For LiBS2 (R3m), which pressure brings the minimum direct gap to 1.46 eV? We accept a result within 0.02 eV. Calculations are done with PBE, using GPAW 26.7.0. The setting is limited to a fixed set. It can take 0, 2, 4, 6 and 8 GPa, and nothing in between.

At 0 GPa, the first run gives 1.10 eV.

As the first run was made at an end of the range and fell short, there is just one direction left to explore. Trying 4 GPa gives 1.28 eV.

The linear estimate from the last two runs is about 8.0 GPa. We take 8 GPa, the closest available setting. The result is 1.45 eV.

Close enough. The search stops after three runs.

Table of runs, in the order made:

```
pressure (GPa),minimum direct gap (eV)
0,1.10
4,1.28
8,1.45
```